The target is a degree of spin polarisation near the Fermi level of 95.96 %, within 3.00 %, among 10 crystals of space group P6_3/mmc. Each candidate is calculated in turn with PBE, using SIESTA. The mean atomic mass of each candidate is already known:

```
candidate  mean atomic mass (u)
NaNiO2                     28.4
NiAuO2                     71.9
Ti2Ag                      67.9
Co3Ir                      92.3
Co3Mo                      68.2
MnNiGe                     62.1
InCoNi                     77.5
CsCuCl3                    60.6
NiAgO2                     49.6
FeSi                       42.0
```

For crystals of space group P6_3/mmc, earlier results show that the degree of spin polarisation near the Fermi level is mostly lower where the mean atomic mass is higher. This rule guides which candidate comes next.

Starting with FeSi gives 54.24 %. With the result too low, NaNiO2 is chosen for its lower mean atomic mass of 28.4 u. It returns 94.18 %. With this result, the crystal sought has been found, and the search stops after two runs.